Here is how I searched 12 phosphorus-doped crystals for a maximum gap near the Fermi level of 2.5 eV, to within 0.1 eV. Each candidate was calculated separately with PBEsol in VASP. The table below lists the change in volume per atom of each candidate, which I took from earlier calculations.

| candidate | crystal structure | defect | change in volume (%) |
|---|---|---|---|
| NaS | P6_3/mmc | P-doped, +1% biaxial strain in the (0001) plane, cell of 32 atoms | 0.233 |
| NaNO3 | R-3c | P-doped, cell of 30 atoms | 1.867 |
| GaAlN2 | Pmn2_1 | P-doped, cell of 32 atoms | 4.293 |
| TeSe5 | P1 | P-doped, cell of 30 atoms | -1.812 |
| AlSb | zinc blende | P-doped, cell of 32 atoms | -2.247 |
| ScAlCO | R-3m | P-doped, cell of 32 atoms | 2.893 |
| HfSO | P2_13 | P-doped, cell of 24 atoms | 0.269 |
| Ge4SnTe5 | Cm | P-doped, cell of 30 atoms | -2.804 |
| BaNa2S2 | P-3m1 | P-doped, cell of 30 atoms | 0.900 |
| Si3SnC4 | R3m | P-doped, −0.5% biaxial strain in the (111) plane, cell of 32 atoms | 1.407 |
| Al2In3As5 | Cm | P-doped, cell of 30 atoms | -0.717 |
| Cd2SeS | Cm | P-doped, cell of 24 atoms | -0.104 |

I chose with one rule in mind: for phosphorus-doped crystals, earlier results show the change in volume per atom and the maximum gap near the Fermi level mostly rise together, so a larger change in volume per atom points to a larger maximum gap near the Fermi level.

The first candidate was P-doped Si3SnC4. Its maximum gap near the Fermi level is 1.2 eV. Too low. Next I took P-doped GaAlN2, whose change in volume per atom is larger (4.293 %), and got 2.5 eV. So this one fits, and I did not need to look further.